### Crystals that contain antimony: matching a target density of states near the Fermi level

The task is to find which of 10 crystals that contain antimony has a density of states near the Fermi level of 0.532 states/eV per atom, within 0.020 states/eV per atom. The density of states near the Fermi level is calculated for one candidate at a time, with LDA in GPAW 26.7.0. All structures had first been relaxed with r2SCAN.

The mean atomic mass needs no calculation here. The known values are listed below.

| candidate | structure | mean atomic mass (u) |
|---|---|---|
| InBSbAs | Pmm2 | 80.58 |
| Ga3InSb2As2 | P3m1 | 89.67 |
| GaSb | I-4m2 | 95.74 |
| NaZnSb | P4/nmm | 70.04 |
| InBSb2 | P3m1 | 92.29 |
| GaBSbAs | Pmm2 | 69.30 |
| In4Sb3As | Cmmm | 112.44 |
| AlBSbAs | R3m | 58.62 |
| PtSb | NiAs type | 158.42 |
| Li2InSbSe4 | I-4m2 | 70.79 |

The candidates are crystals that contain antimony. For such crystals that contain antimony, earlier results link a higher mean atomic mass with a higher density of states near the Fermi level in most cases. The choice relies on this link.

First candidate: NaZnSb. The calculation gives 0.132 states/eV per atom. The result is too low. Next comes In4Sb3As, with a higher mean atomic mass of 112.44 u. Its value is 0.542 states/eV per atom. That is the crystal looked for. No further candidates are needed.